**Locating a target volume per atom for ScB2 (P6/mmm) by varying the pressure**

Calculations with VASP, using PBE, are employed to determine the pressure at which the volume per atom of ScB2 (P6/mmm) equals 9.772 Å³ to within 0.030 Å³. Calculations are, however, available only at 0, 3, 6 and 12 GPa, so the answer must be drawn from these settings alone.

The first run, at 0 GPa, gives 10.068 Å³.

Because pressure lowers the volume per atom, a value that is too high indicates which side of the range to explore. The next run, at 3 GPa, yields 9.915 Å³.

A straight line through the last two runs reaches the target at about 5.8 GPa. The nearest available setting is 6 GPa, which gives 9.773 Å³.

The result lies within the tolerance, so no further runs are needed.